We calculate the volume per atom of MgCdSeS (P3m1) with PET-OMAD-S in UPET at several values of the pressure, and stop when it reaches 24.75 Å³ within 0.10 Å³. At present the workflow accepts just the settings 0, 1.5, 3 and 6 GPa.

The first run, at 0 GPa, gives 25.36 Å³.
The last run leaves the value too high. It is known that pressure lowers the volume per atom. Accordingly, the next run takes 3 GPa, giving 24.09 Å³.
The last two runs define a straight line that meets the target at roughly 1.4 GPa. We take 1.5 GPa, the nearest available setting, and obtain 24.69 Å³.
This lies within the tolerance, and the search closes after three runs.